Which biaxial strain in the (10-10) plane brings the mean nearest-neighbour distance of ZrWN2 (P-6) to 2.0934 Å, within 0.0007 Å? The answer is sought with PBE in VASP. Calculations are available only at the following settings: -1.5, -1, -0.5 and 0 %.

A first calculation at 0 % yields 2.1076 Å. So far the result is too high. It is known that stretching a crystal usually moves its atoms apart. The search therefore continues with -1 % and obtains 2.0982 Å. From the last two runs, a linear estimate gives about -1.51 %. The closest available setting, -1.5 %, yields 2.0937 Å. With this value inside the tolerance, no further runs are needed.